## Tuning the strain normal to the plane of Si2GeC (P3m1) by biaxial strain in the (10-10) plane

Problem: find the biaxial strain in the (10-10) plane at which the strain normal to the plane of Si2GeC (P3m1) reaches -0.84 % within 0.20 %. The strain normal to the plane is calculated with PBE in GPAW 26.7.0. Only the settings -2, -1, +1 and +2 % can be computed.

A first calculation at +2 % returns -1.84 %. The setting +1 % is chosen next, since the value so far is too low and a crystal that is stretched in a plane usually gets thinner across it. The calculation at +1 % gives -0.96 %. The tolerance is met, and no further runs are needed. The search took two runs.